The aim is the biaxial strain in the (100) plane at which CsP2H5O8 (P-1) has a volume per atom of 12.410 Å³ (tolerance 0.030 Å³). Runs were done with PET-OMat-S+D3(BJ) in UPET 0.3.1. The setting can only take the values -1.5, 0, +1.5 and +3 %.

The initial calculation at 0 % gives 12.178 Å³.
The value so far is too low. Since stretching a crystal usually gives it more volume, the next setting to try is +3 %, which gives 12.606 Å³.
The last two runs, joined by a straight line, reach the target at roughly +1.6 %. At +1.5 %, the nearest possible setting, the result is 12.393 Å³.
That is close enough to 12.410 Å³ to be within the tolerance, so no further runs are needed.